This search covers 11 crystals with the wurtzite structure. The goal is a maximum zone-centre phonon frequency without LO shift of 272 cm⁻¹, within 20 cm⁻¹. Candidates are calculated one at a time with PBE in CP2K 2026.2.

Previous calculations provide the volume per atom for all candidates. They are listed in the following table.

| candidate | volume per atom (Å³) |
|---|---|
| WN | 11.760 |
| LiBr | 25.924 |
| CdS | 26.317 |
| AgCl | 28.019 |
| GaAs | 23.890 |
| SiSn | 28.232 |
| HgS | 27.214 |
| ZnSe | 23.802 |
| BN | 5.985 |
| CdO | 17.189 |
| SnC | 16.750 |

For crystals with the wurtzite structure, earlier results link two properties. A larger volume per atom mostly comes with a lower maximum zone-centre phonon frequency without LO shift. We pick candidates with this in mind. First comes AgCl. The calculated maximum zone-centre phonon frequency without LO shift is 190 cm⁻¹. The last result is too low. We therefore try LiBr, whose volume per atom of 25.924 Å³ is smaller. This gives 331 cm⁻¹. Draw a straight line through the last two points. It meets the target at a volume per atom of about 26.801 Å³. We take HgS, with 27.214 Å³, which gives 265 cm⁻¹. This is the crystal we were looking for. The search stops here.